The aim is to find, among 10 crystals that contain zinc, one with a density of 5.07 g/cm³ ± 0.08 g/cm³. Candidates are calculated one by one with PBEsol in VASP 6.6.1. The mean atomic mass of each candidate is already known. It is listed below.

| candidate | structure | mean atomic mass (u) |
|---|---|---|
| NaZnO4 | P2/m | 25 |
| MgZn2BeTe4 | P3m1 | 84 |
| Zn3SnO4 | Cm | 47 |
| Zn3Al2Ge3N8 | Cmm2 | 36 |
| CaMnZnO4 | I4mm | 32 |
| ZnSnO3 | Amm2 | 46 |
| Zn2CdTe3 | P6_3mc | 104 |
| V3ZnCu3Pd | P4mm | 64 |
| MgZnSeS | I2_12_12_1 | 50 |
| Mg3Zn3Al4N8 | C2 | 27 |

In earlier results for crystals that contain zinc, mean atomic mass and density mostly rise together. We pick candidates with this in mind.

The first candidate is Zn2CdTe3. Its density comes out at 5.78 g/cm³.

The value is above the target, so we pick a lower mean atomic mass. MgZn2BeTe4 has 84 u and gives 5.05 g/cm³.

This is the crystal sought. The search ends after two runs.